## Going through crystals that contain molybdenum to match a Young's modulus

The goal is to find, among 12 crystals that contain molybdenum, one with a Young's modulus of 230.65 GPa to within 7.00 GPa. We compute the Young's modulus candidate by candidate, using PET-OMAD-S in UPET. So we start from what earlier calculations give for the formation energy of each candidate:

```
candidate     structure  formation energy (eV/atom)
Ti4Ta2NbMoC8         Pm                      -0.744
MoP                Pnma                      -0.672
MoP           NiAs type                      -0.672
NbMo5              Cmmm                      -0.050
ZrHf2MoN4          P3m1                      -1.284
Mo2AsN            P-6m2                      -0.306
W4Mo3            I4/mmm                      -0.004
Pt5Mo             P-62m                      -0.217
W3Mo5N8           P-6m2                      -0.515
TaWMo2N4           Pmm2                      -0.703
Ta3ZnMo3Ge           R3                      -0.138
TiCu6Mo            Pmm2                       0.089
```

So for crystals that contain molybdenum, earlier results say the formation energy and the Young's modulus mostly move in opposite directions. A higher formation energy tends to mean a lower Young's modulus, and we pick on that basis. First up is Ti4Ta2NbMoC8, at 396.92 GPa. That is too high, so a crystal with a higher formation energy comes next: TiCu6Mo, with a formation energy of 0.089 eV/atom. It gives 174.87 GPa. If the change between the last two results were linear, the target would sit at a formation energy of about -0.120 eV/atom. Among those left, Ta3ZnMo3Ge is closest at -0.138 eV/atom. It gives 242.51 GPa. From a straight line through the last two results, we'd want a formation energy around -0.098 eV/atom. That points to NbMo5 (-0.050 eV/atom), with a result of 229.03 GPa. So the search is over, since this crystal is the one being looked for.